The task is to find the strain along [0001] under uniaxial stress at which Mg2Ni3P (R-3m) has a volume per atom of 12.98 Å³, within 0.01 Å³, using MACE-MPA-0 in MACE. Calculations are available only at 0, +0.5, +1 and +1.5 %.

Starting at 0 %, the value is 12.87 Å³.

So far the result is too low, and stretching a crystal usually gives it more volume. The search therefore continues with +1 %, giving 12.94 Å³.

A straight line through the last two runs reaches the target at about +1.57 %. The nearest available setting, +1.5 %, gives 12.97 Å³.

That is close enough to 12.98 Å³. The search needed three runs in all.

Below, each run appears in the order in which it was made.

| strain (%) | volume per atom (Å³) |
|---|---|
| 0 | 12.87 |
| 1 | 12.94 |
| 1.5 | 12.97 |